The aim is to find the biaxial strain in the (001) plane that brings the band gap of Ba2HfTiO6 (Fm-3m) to 2.38 eV, within 0.01 eV. Each run is a PBEsol calculation in VASP. For reference, the available settings are 0, +0.75, +1.5 and +2.25 %, and no others.

The search starts at +0.75 %, with a result of 2.32 eV. Since the result is too low and the direction is not yet known, the next run is at +1.5 %. It yields 2.26 eV. A linear estimate from the last two runs puts the target near 0.00 %. The closest setting that can be used is 0 %, and it gives 2.38 eV. This falls within the tolerance, so the search is complete.